I go through 13 crystals of four elements one by one, calculating the net spin moment per atom with PW91 in SIESTA, until one is within 0.05 μB of 0.30 μB. Structure relaxation was done earlier, with PBE. From earlier calculations I already have the density of states near the Fermi level of each candidate:

| candidate | structure | DOS within 0.2 eV of the Fermi level (states/eV per atom) |
|---|---|---|
| FeNiPdIr | Pmmm | 0.874 |
| ZrMnInAu | P4mm | 0.734 |
| Sr2NbRuO6 | P4/mmm | 0.237 |
| NbRuPb2O6 | P4/mmm | 0.275 |
| Mn6FeIrN2 | Fm-3m | 1.195 |
| La2TiFeO6 | P4/mmm | 0.304 |
| HfTi2PbO6 | R32 | 0.427 |
| MnFeNiPd | Pmmm | 0.961 |
| BaHfTi2O6 | R32 | 0.348 |
| MnFeBi2O6 | P4/mmm | 0.395 |
| MnGaNiSn | F-43m | 0.417 |
| MnNiGeSn | F-43m | 0.782 |
| Mn6CoIrN2 | Fm-3m | 1.194 |

Earlier results for crystals of four elements show that those with a higher density of states near the Fermi level mostly have a larger net spin moment per atom. I use this to choose the next candidate.

I begin with Mn6FeIrN2 and get 0.53 μB.

Too high. I switch to a lower density of states near the Fermi level, choosing MnFeNiPd at 0.961 states/eV per atom: 1.91 μB.

The result for MnFeNiPd moved away from the target, against the rule of thumb, so density of states near the Fermi level is not all that counts. I carry on. Since the value is too high, I pick Sr2NbRuO6, whose density of states near the Fermi level is lower at 0.237 states/eV per atom. Result: 0.12 μB.

A straight line through the last two results puts the target at a density of states near the Fermi level of about 0.310 states/eV per atom. Of the candidates left, La2TiFeO6 is nearest (0.304 states/eV per atom), and it gives 0.33 μB.

It matches 0.30 μB within the tolerance, so this is the crystal I wanted.